**A target maximum atomic spin moment among crystals of two elements**

The target is a maximum atomic spin moment of 4.205 μB, within 0.100 μB. The candidates are 15 crystals of two elements. Each is calculated in turn with LDA (VWN) in FLEUR. The crystal structures were relaxed beforehand with PBE. Earlier calculations give the density of states near the Fermi level of each candidate. The table lists these values.

| candidate | structure | DOS within 0.2 eV of the Fermi level (states/eV per atom) |
|---|---|---|
| MnNi3 | Cu3Au type | 1.3 |
| MnO | rock salt | 0.5 |
| Ni3Pt | Cu3Au type | 1.8 |
| Ni5Pd | P-6m2 | 2.1 |
| FeSb | NiAs type | 1.0 |
| FePt3 | Cu3Au type | 1.2 |
| CrTe | NiAs type | 0.7 |
| Mn3Si | Fm-3m | 1.7 |
| CoRh | R-3m | 1.6 |
| LuNi5 | P6/mmm | 1.2 |
| Co2Rh | CdI2 type | 1.4 |
| TiCo2 | cubic Laves | 1.5 |
| Co5Pd | P-6m2 | 0.9 |
| ZrCu | CsCl type | 1.4 |
| MnNi | CsCl type | 0.8 |

The choice rests on earlier results for crystals of two elements. There, a higher density of states near the Fermi level mostly comes with a smaller maximum atomic spin moment. First candidate: Mn3Si, with a maximum atomic spin moment of 0.000 μB. The value falls short of the target. We pick a lower density of states near the Fermi level. MnO has 0.5 states/eV per atom and yields 4.149 μB. This crystal meets the target of 4.205 μB. The search stops here.